# Selecting from crystals that contain magnesium by minimum optical phonon frequency

The goal is a minimum optical phonon frequency of 82 cm⁻¹, within 5 cm⁻¹. We test 13 crystals that contain magnesium one by one, using r2SCAN in the unnamed code.

For each candidate, the bulk modulus is known from earlier calculations. The values are as follows.

| candidate | bulk modulus (GPa) |
|---|---|
| MgSc2HfO6 (R3) | 175.3 |
| Mg2SnS3 (Immm) | 69.2 |
| Mg2Ni3B (R-3m) | 151.8 |
| Mg3As2 (P-3m1) | 58.6 |
| MgZnSi4O10 (Amm2) | 196.3 |
| Mg3ZnSe4 (P-43m) | 53.0 |
| MgSnN2 (P3m1) | 126.5 |
| LaMg2Ge2 (P-3m1) | 57.5 |
| Mg2SnO4 (Pbam) | 149.1 |
| LiMgC12 (P6/mmm) | 170.6 |
| Mg2ZnHg3O6 (C2/m) | 110.8 |
| MgTiO3 (R-3) | 178.9 |
| MgO (wurtzite) | 120.8 |

Earlier results for crystals that contain magnesium show that a higher bulk modulus mostly goes with a higher minimum optical phonon frequency. This guides the choice.

1. The first candidate is Mg2Ni3B. Its minimum optical phonon frequency comes out at 125 cm⁻¹.
2. Since the value is too high, we try Mg2ZnHg3O6. Its bulk modulus of 110.8 GPa is lower. The result is 82 cm⁻¹.

The tolerance is met. The search is complete after two runs.